The minimum direct gap of 16 crystals of three elements is calculated one by one with LDA (SIESTA) until one reaches 2.093 eV within 0.100 eV. Before the runs, all structures had been relaxed with PBEsol. Table of candidates with mean atomic mass, known in advance:

\begin{tabular}{lr}
\hline
candidate & mean atomic mass (u) \\
\hline
GaInN2 (Pmc2\_1) & 53.14 \\
NbGaO4 (C2/m) & 37.77 \\
AlIn2N3 (P-3m1) & 49.77 \\
TaAgO3 (cubic perovskite) & 67.36 \\
Si3GeO8 (P2/m) & 23.74 \\
AlInO3 (R3c) & 37.96 \\
YTaO4 (P-4m2) & 55.64 \\
LiAgS2 (Pnnm) & 44.73 \\
Cd2SnO4 (Pbam) & 58.22 \\
CoSbS (P2\_13) & 70.92 \\
Al3GaSb4 (P-4m2) & 79.71 \\
InAlN2 (R-3m) & 42.45 \\
TaAgO3 (R-3c) & 67.36 \\
SiGe5N8 (I-4) & 35.95 \\
GaInO3 (C2/m) & 46.51 \\
ZnSnO3 (C2/m) & 46.42 \\
\hline
\end{tabular}

For crystals of three elements, earlier results give a trend: where the mean atomic mass is higher, the minimum direct gap is mostly smaller. The choice of candidates follows this.

1. Began with TaAgO3 (R-3c), which gives 1.762 eV.
2. This is too low, so the next candidate has a lower mean atomic mass: Cd2SnO4, with 58.22 u. It gives 0.458 eV.
3. Away from the target with Cd2SnO4, contrary to what mean atomic mass suggested. Continuing the search. To bring the result up, SiGe5N8 is calculated next, with a lower mean atomic mass of 35.95 u. It gives 2.448 eV.
4. Linear estimate: mean atomic mass about 39.92 u. Closest remaining candidate AlInO3 (37.96 u): 2.405 eV.
5. Too high, so the search moves to a higher mean atomic mass. LiAgS2, with 44.73 u, gives 0.752 eV.
6. To bring the result up, InAlN2 is calculated next, with a lower mean atomic mass of 42.45 u. It gives 2.120 eV.

Accepted as the crystal looked for. Total: six runs.